Here we search for the strain along [001] under uniaxial stress that brings the mean nearest-neighbour distance of SiGe5N8 (Pm) to 1.8241 Å within 0.0004 Å, using PBE in VASP. Keep in mind that runs are possible only at -2, -1, 0, +1 and +2 %.

The starting run at 0 % comes out at 1.8195 Å.

So far the result is too low. We know that stretching a crystal usually moves its atoms apart, and this tells us which side to move to. The next setting is +2 %, and it gives 1.8239 Å. Since this lies within the tolerance, we stop here.